## Crystals that contain magnesium: screening by elastic constant C33

Among 12 crystals that contain magnesium, the one with an elastic constant C33 of 79 GPa, within 6 GPa, is sought. Candidates are calculated one after another with PBEsol, using the unnamed plane-wave code. The volume per atom of each candidate, known from earlier calculations, is listed in the following table.

| candidate | structure | volume per atom (Å³) |
|---|---|---|
| MgCd2HgSe4 | I-42m | 27.8 |
| MgInAsSe | R3m | 27.4 |
| Mg2TaPt3 | P4/mmm | 15.6 |
| Mg3In2 | R-3m | 23.1 |
| MgCdGe2P4 | I-4 | 22.0 |
| MgSnO3 | R-3 | 11.3 |
| YMgAg | P-62m | 22.6 |
| Mg3ZnSn2O8 | R-3m | 11.4 |
| MgTe | NiAs type | 25.8 |
| MgGeN2 | I-42d | 11.8 |
| Mg2BrCl3 | P-6m2 | 26.5 |
| MgZn4O5 | I-4m2 | 11.8 |

Previous results for crystals that contain magnesium show volume per atom and elastic constant C33 varying in opposite directions in most cases, those with a larger volume per atom having a lower elastic constant C33. This was used to direct the search. The first calculation, for Mg3ZnSn2O8, yields an elastic constant C33 of 273 GPa. The value exceeds the target. The next candidate therefore has a larger volume per atom: MgCd2HgSe4, at 27.8 Å³, which gives 63 GPa. A straight line through the last two results puts the target at a volume per atom of about 26.6 Å³. Of the remaining candidates, Mg2BrCl3 comes nearest, with 26.5 Å³, and gives 135 GPa. From the last two results, a linear estimate gives a volume per atom of roughly 27.5 Å³. The nearest remaining candidate, MgInAsSe, has 27.4 Å³ and gives 83 GPa. This crystal is therefore the one sought.